Selecting one of the crystals that contain fluorine by its band gap

Goal: a band gap of 2.70 eV, within 0.30 eV. Candidates: 10 crystals that contain fluorine. Method: r2SCAN in VASP, one candidate per run. Known in advance: the mean atomic mass of each candidate. Here it is:

| candidate | mean atomic mass (u) |
|---|---|
| Ca3MgF8 (Pm-3m) | 25 |
| K2SiF6 (Fm-3m) | 24 |
| ScZn2Se3F (P-6m2) | 62 |
| Cs3RbLi2In2F12 (R3m) | 48 |
| K2SnF6 (P-3m1) | 35 |
| ZnF2 (Pbcn) | 34 |
| KMgF3 (cubic perovskite) | 24 |
| Na3ScCl4F2 (I4/mmm) | 29 |
| BiF3 (Fm-3m) | 66 |
| K2TeBrF6 (Fm-3m) | 40 |

Earlier results for crystals that contain fluorine give a useful rule. A higher mean atomic mass mostly comes with a smaller band gap. So the mean atomic mass guides the choice.

For KMgF3, the first candidate, the band gap is 8.34 eV.

The result is above the target. Next: a crystal with a higher mean atomic mass, namely ScZn2Se3F (62 u). Result: 1.35 eV.

This is too low. So the next crystal should have a lower mean atomic mass. We take Cs3RbLi2In2F12, with mean atomic mass 48 u. It gives 6.30 eV.

The search ends here without a match. The results so far and the search rule place the wanted mean atomic mass between 48 u and 62 u. No untried candidate falls in that range. The closest result is that of ScZn2Se3F, at 1.35 eV.